## Selecting one of the crystals that contain zirconium by its formation energy

A crystal with a formation energy of -3.36 eV/atom, within 0.10 eV/atom, is sought among 10 crystals that contain zirconium. One candidate at a time is calculated with PBEsol in VASP.

For each candidate, the mean nearest-neighbour distance has been calculated before. These values are summarised in the table that follows.

```
candidate     structure  mean nearest-neighbour distance (Å)
Li3Zr2Ir3B          R3m                               2.2230
ZrTe          rock salt                               2.8989
ZrHfGe2O8         I-4m2                               1.8109
ZrHf2C3           P-3m1                               2.3091
Ba2Zr2Hf3O12        R-3                               2.1102
ZrHf3O8            R-3m                               2.1722
ZrSn2Pb3O9         Amm2                               2.1046
BaSrZr2O6          Pmma                               2.1935
BaZrSi2            Amm2                               2.7194
ZrBN2Cl           I-4m2                               1.7909
```

Earlier results for crystals that contain zirconium show that those with a larger mean nearest-neighbour distance mostly have a higher formation energy. This guides the choice among the candidates. The search starts with ZrTe, which gives -0.56 eV/atom. Too high a result calls for a smaller mean nearest-neighbour distance. The candidate ZrHf3O8, at 2.1722 Å, gives -3.59 eV/atom. From a straight line through the last two results, the target lies at a mean nearest-neighbour distance of about 2.2274 Å. The next candidate is Li3Zr2Ir3B, with 2.2230 Å. Its result is -0.38 eV/atom. The result is above the target. A smaller mean nearest-neighbour distance is chosen next: BaSrZr2O6, with 2.1935 Å, which gives -3.41 eV/atom. This crystal meets the target within the tolerance. The search is complete.